This search goes through 13 crystals of space group P6/mmm looking for a density of 12.540 g/cm³, within 0.400 g/cm³. We run PBEsol in VASP on one candidate at a time. For guidance we have the mean atomic mass of all candidates, as follows:

<table>
<tr><th>candidate</th><th>mean atomic mass (u)</th></tr>
<tr><td>SrLi9Co2</td><td>22</td></tr>
<tr><td>BaLaSi4</td><td>65</td></tr>
<tr><td>VGa2</td><td>63</td></tr>
<tr><td>LaYRu6Si4</td><td>79</td></tr>
<tr><td>NiSn</td><td>89</td></tr>
<tr><td>BaZrIr6Si4</td><td>125</td></tr>
<tr><td>CdHg2</td><td>171</td></tr>
<tr><td>MoTeO6</td><td>40</td></tr>
<tr><td>BaPd5</td><td>112</td></tr>
<tr><td>CaHfAu10</td><td>182</td></tr>
<tr><td>LaYGe4</td><td>86</td></tr>
<tr><td>YAg5</td><td>105</td></tr>
<tr><td>YMg2</td><td>46</td></tr>
</table>

Previous calculations on crystals of space group P6/mmm show a pattern: where the mean atomic mass is higher, the density is mostly higher as well. This steers our choice.

1. The first candidate is VGa2, and it gives 7.457 g/cm³.
2. Since we fell short, the next candidate is BaPd5, whose mean atomic mass is higher at 112 u. It comes out at 9.920 g/cm³.
3. Drawing a straight line through the two latest results, the target should sit at a mean atomic mass of roughly 164 u. Among those left, CdHg2 is nearest at 171 u. Its result is 12.379 g/cm³.

This crystal meets the target of 12.540 g/cm³, which completes the search.